The biaxial strain in the (001) plane is varied until the calculated density of SiO2 (C2) comes within 0.005 g/cm³ of 1.996 g/cm³. All runs use CHGNet 0.3.0+D3(BJ) in the chgnet package. Results may be obtained at -2, -1, 0, +1 and +2 %, but not at intermediate or other settings.

The first run, at +2 %, gives 1.901 g/cm³.

At this stage the result was too low. It is known that stretching a crystal usually lowers its density. Accordingly, the search moved to 0 %, where the calculated value was 1.948 g/cm³.

A straight line through the last two runs reaches the target at about -2.0 %. The nearest available setting, -2 %, gives 1.999 g/cm³.

This result lies within the tolerance, and the search ended.